# Matching a target volume per atom within crystals that contain phosphorus

This entry searches 14 crystals that contain phosphorus for one whose volume per atom is 13.65 Å³ to within 1.00 Å³. Candidates are calculated one after another with PBE, using VASP.

The mean atomic mass of every candidate is already known and is listed below.

| candidate | structure | mean atomic mass (u) |
|---|---|---|
| IrB3P4 | P-43m | 43.57 |
| SbP | zinc blende | 76.37 |
| Al2GaP3 | P3m1 | 36.10 |
| GaSiP | P4/nmm | 42.93 |
| B3P | C2 | 15.85 |
| NdP3 | Cu3Au type | 59.29 |
| RbYP | Pmmm | 68.45 |
| BeP3 | Cu3Au type | 25.48 |
| Rb3YP2 | Ibam | 67.88 |
| Li2P | Pnnm | 14.95 |
| Cd2P3 | R-3c | 63.55 |
| HfCuP2 | P6/mmm | 76.00 |
| BaIn3P3 | Pm-3m | 82.10 |
| BP2 | P4/nmm | 24.25 |

Within crystals that contain phosphorus, previous results suggest that a higher mean atomic mass usually comes with a larger volume per atom, so the mean atomic mass serves as a guide. The search opens with HfCuP2, for which the result is 19.06 Å³. To bring the result down, a crystal with a lower mean atomic mass is needed, and Cd2P3, with a mean atomic mass of 63.55 u, gives 21.67 Å³. The rule of thumb fails for Cd2P3, whose result lies further from the target than before. Evidently the mean atomic mass is not the only factor, and the search proceeds. Since the result lies above the target, the next candidate should have a lower mean atomic mass. The crystal IrB3P4, with 43.57 u, gives 13.46 Å³. The result lies within the allowed deviation from the target, and this crystal ends the search.